### A wanted volume per atom sought among crystals of two elements

Calculations with PBE+D3(BJ) in GPAW 26.7.0 are made for one candidate at a time, to find which of 11 crystals of two elements has a volume per atom of 15.14 Å³ within 0.90 Å³. Each candidate is listed below with its mean atomic mass, known in advance.

| candidate | structure | mean atomic mass (u) |
|---|---|---|
| VCl3 | R-3 | 39.3 |
| RhSe2 | P6_3/mmc | 87.0 |
| CdTe | P3m1 | 120.0 |
| CuO | wurtzite | 39.8 |
| LiBr | rock salt | 43.4 |
| TaSe2 | C2/m | 113.0 |
| CuSn2 | fluorite | 100.3 |
| InP | zinc blende | 72.9 |
| BP | P6_3/mmc | 20.9 |
| TlI3 | I4/mmm | 146.3 |
| Se3S5 | Cm | 49.7 |

Earlier results for crystals of two elements show that a higher mean atomic mass mostly goes with a larger volume per atom. This is used to guide the choice.

The search starts with LiBr, giving 19.52 Å³.

Since the target has been exceeded, BP is chosen for its lower mean atomic mass of 20.9 u, and it gives 15.30 Å³.

The target value of 15.14 Å³ is reached with this crystal, after two runs in total.